# The biaxial strain in its plane at which WMoTe2S2 (single layer) reaches a given electron affinity

The task here is to find the biaxial strain in its plane at which the electron affinity of WMoTe2S2 (single layer) comes to 3.985 eV, within 0.030 eV. We answer it by calculation with SCAN in GPAW. A word on the structures: they were relaxed with r2SCAN before the calculations reported here. Only a discrete set of settings can be examined here, namely 0, +1, +2 and +3 %.

Starting at +3 %, we find 4.346 eV. The first run used a setting at one end of the available range, and its value came out too high. Only the settings on one side of it therefore remain, and the next is +2 %, which gives 4.205 eV.

Drawing a straight line through the last two results, we expect the target at about +0.4 %. The closest setting we can use is 0 %. It gives 3.908 eV. With the target between the values at 0 % and +2 %, the next step is +1 %, lying between these two. It yields 4.058 eV. The search ends without a setting that meets the tolerance. The neighbouring settings 0 % and +1 % give results on either side of 3.985 eV, and of these +1 % comes closest, with 4.058 eV. Interpolating linearly between them places the target at about +0.5 %.

The following table summarizes the runs just described, listed in the order in which they were made.

| strain (%) | electron affinity (eV) |
|---|---|
| 3 | 4.346 |
| 2 | 4.205 |
| 0 | 3.908 |
| 1 | 4.058 |